From a set of 14 crystals that contain barium, a crystal with a band gap of 1.15 eV, within 0.10 eV, is to be found. For this, PBEsol calculations in the unnamed plane-wave code are carried out on one candidate after another.

The following table lists the candidates with their previously known mean atomic mass.

| candidate | mean atomic mass (u) |
|---|---|
| BaS3 (P-42_1m) | 58.4 |
| BaTi2PbO6 (Fm-3m) | 53.6 |
| Ba2ZnCoS4 (P4/mmm) | 65.9 |
| Ba2TiSiO6 (Fm-3m) | 44.7 |
| Ba3In2Te3O3 (Imm2) | 97.5 |
| Ba2GeO4 (I4/mmm) | 58.8 |
| Ba4ZrTi3O12 (Im-3m) | 48.8 |
| BaTi2PbO6 (Pmm2) | 53.6 |
| BaCaHf2O6 (Amm2) | 63.0 |
| Ba2ScTaO6 (P4/mmm) | 59.7 |
| RbBa3 (P6_3/mmc) | 124.4 |
| BaSi (Cmcm) | 82.7 |
| Ba2CaSn3O9 (Cmmm) | 54.3 |
| Ba2NbBiO6 (Amm2) | 67.3 |

Earlier results for crystals that contain barium show that those with a higher mean atomic mass mostly have a smaller band gap. This guides the choice of candidates.

The first candidate is Ba4ZrTi3O12, with a calculated band gap of 2.04 eV. Since the value exceeds the target, the next candidate should have a higher mean atomic mass. The calculation for Ba2ZnCoS4, whose mean atomic mass is 65.9 u, gives 0.00 eV. A straight line through the last two results puts the target at a mean atomic mass of about 56.3 u. Of the remaining candidates, Ba2CaSn3O9 comes closest (54.3 u), and it gives 1.11 eV. This crystal is therefore the one sought, and the search ends here.